**The pressure that gives GaN (CsCl type) a chosen volume per atom**

The target is a volume per atom of 9.47 Å³ for GaN (CsCl type), within 0.03 Å³. The setting to vary is pressure. Each run uses PBEsol in the unnamed code. The settings at which a calculation may be performed are restricted to -2, -1, 0, 0.3, 0.7, 1.5, 3, 5, 7.5 and 10 GPa.

A first calculation at 0 GPa gives 9.88 Å³.

So far the result was too high. It is known that pressure lowers the volume per atom. That pointed to 0.7 GPa as the next setting. The run gave 9.84 Å³.

Draw a straight line through the last two results. It meets the target near 7.17 GPa. The closest setting is 7.5 GPa, which gives 9.48 Å³.

The value is close enough to the target. No further runs are needed.